**Zn3CdSe4 (Pmm2) and the biaxial strain in the (100) plane needed for a target minimum direct gap**

At which biaxial strain in the (100) plane does the minimum direct gap of Zn3CdSe4 (Pmm2) reach 1.36 eV, within 0.02 eV? Calculations with HSE06@PBE in GPAW 26.7.0 answer this. Before these calculations, PBE relaxes the crystal structures. Only the settings 0, +1.2, +2.4 and +3.6 % are available for calculation.

At 0 %, the calculation returns 1.77 eV. The search starts at an extreme setting, and the value there is too high. That leaves only one direction to go. Setting +2.4 % comes next and yields 1.49 eV. A linear estimate from the last two results points to about +3.5 %. We run the closest setting, +3.6 %, and get 1.35 eV. That is within the tolerance, so the search stops here.

The table that follows brings the runs together in the order in which we performed them.

| strain (%) | minimum direct gap (eV) |
|---|---|
| 0 | 1.77 |
| 2.4 | 1.49 |
| 3.6 | 1.35 |